### Finding the pressure that gives GaIn5Sb6 (P3m1) a chosen mean nearest-neighbour distance

We want to know at which pressure the mean nearest-neighbour distance of GaIn5Sb6 (P3m1) reaches 2.7126 Å, within 0.0050 Å. We answer this with PET-OMAD-S+D3(BJ) calculations in UPET. Runs are available at 0, 2, 4, 6 and 8 GPa and at no other settings.

The search opens with a run at 0 GPa, which gives 2.7436 Å. The value obtained so far is too high. Since pressure usually brings the atoms closer together, the next run uses 4 GPa, which gives 2.6806 Å. Fitting a straight line through the last two runs, we expect the target near 2.0 GPa. The closest setting available is 2 GPa, and there the result is 2.7092 Å. With this result inside the tolerance, we stop after three runs.